The question is which pressure gives AlGaBN3 (P3m1) a change in volume per atom of −1.359 %, allowing a deviation of 0.200 %. I answer it with the unnamed plane-wave code, at the r2SCAN level. I can only run calculations at the following settings: 3, 6, 9 and 12 GPa.

A first calculation at 9 GPa yields −3.570 %.
That is too low, and one run does not show which way to go, so I make a second run at 12 GPa. It gives −4.633 %.
The linear estimate through the last two points is 2.8 GPa. Taking the nearest available setting, 3 GPa, I obtain −1.259 %.
This meets the target of −1.359 % within the tolerance, so no further run is needed.